Target minimum direct gap for BN (P-6m2) and the biaxial strain in the (0001) plane that yields it

Search for BN (P-6m2): at what biaxial strain in the (0001) plane is the minimum direct gap equal to 4.21 eV, within 0.01 eV? Each run is an LDA calculation in Quantum ESPRESSO 7.5. Geometries were not relaxed here. They were taken from a relaxation with rev-vdW-DF2. Runs are available only at -1.6, -0.8, 0, +0.8 and +1.6 %.

At 0 %, the first run gives 4.27 eV. This is above the target. To find the direction, a second run is made at +1.6 %. It gives 4.15 eV. A straight line through the two latest runs meets the target at about +0.80 %. At +0.8 %, the nearest setting, the run gives 4.21 eV. This meets the target of 4.21 eV. No further runs.